**A screen of crystals that contain cadmium for a chosen maximum atomic spin moment**

Goal: a maximum atomic spin moment of 2.36 μB, within 0.04 μB. Candidates: 12 crystals that contain cadmium. Method: LDA in VASP, one candidate per run. We already know the volume per atom of every candidate from earlier calculations. Here they are.

```
candidate   structure  volume per atom (Å³)
CdCo           P6/mmm                  16.1
LiCdCo4Au2       Pmmm                  13.2
V2CdCuO7           C2                  12.2
MgV4CdO8        F-43m                  10.2
ErCd        CsCl type                  24.1
Tm4CdHgS8       F-43m                  23.3
CdNiO2           P3m1                  12.8
Tm2CdS4        spinel                  23.3
Zn4CdCuO6          R3                  11.9
MgCdNi4O8       F-43m                  10.0
CaCdNi4O8       F-43m                  10.6
BaVCdO4          I4mm                  12.8
```

In crystals that contain cadmium, volume per atom and maximum atomic spin moment mostly rise together: a larger volume per atom goes with a larger maximum atomic spin moment. Earlier results show this, and we use it here.

The first candidate is CaCdNi4O8. Its maximum atomic spin moment comes out at 0.62 μB. Below the target. Next candidate: ErCd, with a larger volume per atom of 24.1 Å³. Result: 2.34 μB. The result is within the tolerance of the target. We have found the crystal.